**A screen of crystals of three elements by density**

The question addressed here is which of 14 crystals of three elements reaches a density of 2.32 g/cm³, allowing a deviation of 0.30 g/cm³. Candidates were calculated singly with SevenNet-l3i5 in SevenNet. The table below lists the mean atomic mass of each candidate, which is already known.

| candidate | mean atomic mass (u) |
|---|---|
| La3Re2O10 (C2/m) | 63 |
| AlCuAg (R3m) | 66 |
| ZrHf2C3 (Cmcm) | 81 |
| TiGe2O6 (C2/c) | 32 |
| Ge4Sn5C (R3m) | 90 |
| AlPO4 (P2_1) | 20 |
| LiMgAs (half-Heusler) | 35 |
| LuYO3 (P3m1) | 62 |
| Na2MnCl4 (Pbam) | 35 |
| KNbF6 (P4_2/mcm) | 31 |
| TiMoN2 (P4/mmm) | 43 |
| MnNi9Pt2 (P-3m1) | 81 |
| Rh3OsB8 (Amm2) | 49 |
| Mg3ZnS4 (P4/mmm) | 33 |

Within crystals of three elements, the mean atomic mass and the density have mostly risen together in earlier results, those with a higher mean atomic mass having a higher density. The next candidate is chosen accordingly. The first candidate is KNbF6, whose density comes out as 2.85 g/cm³. The value lies above the target. AlPO4, whose mean atomic mass is lower at 20 u, is therefore calculated next and gives 2.06 g/cm³. This is the crystal that was looked for, and the search concludes after two runs.